At which biaxial strain in the (11-20) plane does LiO (P6_3/mmc) reach a minimum direct gap of 2.31 eV, within 0.01 eV? This is answered with PBE calculations in FLEUR. All crystal structures had previously been relaxed using PBEsol. Only the settings -3, -1.5, 0, +1.5 and +3 % are available for calculation.

The search starts at 0 %, which gives 2.25 eV.

The result is below the target. A second run at -3 % is needed to find the direction. It gives 2.38 eV.

Drawing a straight line through the last two runs gives about -1.4 %. At -1.5 %, the nearest available setting, the result is 2.31 eV.

The deviation from 2.31 eV is within the tolerance. In total, the search took three runs.

The table below summarizes the runs described above in their original sequence.

```
strain (%)  minimum direct gap (eV)
0                              2.25
-3                             2.38
-1.5                           2.31
```